The task was to find, by calculation with PBEsol in GPAW, the strain along [001] under uniaxial stress at which Zr3HfO8 (Pmm2) has a minimum direct gap of 4.23 eV within 0.01 eV. I should say that runs are possible at -1.2, 0, +1.2 and +2.4 % and at nothing in between.

At +1.2 %, the first calculation gave 4.21 eV. That is too low, and from one run alone it isn't clear which way to go, so the second run was at 0 %. It gave 4.18 eV. Going by a straight line through the last two points, the target should be reached near +2.0 %. The nearest available setting, +2.4 %, gave 4.23 eV. That meets the target within the tolerance, so there was no need to go further. In all, the search used three runs.

For reference, this is the full list of runs, in the same order as they were carried out.

\begin{tabular}{lr}
\hline
strain (\%) & minimum direct gap (eV) \\
\hline
1.2 & 4.21 \\
0 & 4.18 \\
2.4 & 4.23 \\
\hline
\end{tabular}